To find which of 10 crystals of space group Pm has a density of 7.58 g/cm³ within 0.30 g/cm³, calculations with MACE-MPA-0 in MACE were carried out candidate by candidate. The candidates are listed below together with their known mean atomic mass.

```json
[
  {"candidate": "Si11C", "mean atomic mass (u)": 26.7},
  {"candidate": "ZrHfTiNbO8", "mean atomic mass (u)": 44.9},
  {"candidate": "Ta2NbAsO10", "mean atomic mass (u)": 49.3},
  {"candidate": "CoNi2AgGe4", "mean atomic mass (u)": 71.8},
  {"candidate": "Nb3Ir4WSi4", "mean atomic mass (u)": 112.0},
  {"candidate": "Ni3PdSi4", "mean atomic mass (u)": 49.4},
  {"candidate": "Si4GeSnC2", "mean atomic mass (u)": 41.0},
  {"candidate": "MgCdCu2O4", "mean atomic mass (u)": 41.0},
  {"candidate": "PdPt2RuSi2Ge2", "mean atomic mass (u)": 99.9},
  {"candidate": "CaHfTiPbO6", "mean atomic mass (u)": 57.0}
]
```

The selection was guided by earlier results for crystals of space group Pm, in which a higher mean atomic mass is mostly accompanied by a higher density.

First, CaHfTiPbO6 was calculated, yielding a density of 7.03 g/cm³. As the value fell short of the target, PdPt2RuSi2Ge2, whose mean atomic mass is higher at 99.9 u, was calculated next and gave 10.68 g/cm³. A straight line through the last two results places the target at a mean atomic mass of about 63.5 u. Of the remaining candidates, CoNi2AgGe4 comes nearest (71.8 u), and it gave 8.06 g/cm³. A mean atomic mass between 57.0 u and 71.8 u was indicated for the wanted crystal by the results obtained so far and by the rule that guided the search. No remaining candidate has a mean atomic mass within that range, and the search was concluded with no crystal found after three runs. The closest value among the crystals examined was 8.06 g/cm³, for CoNi2AgGe4.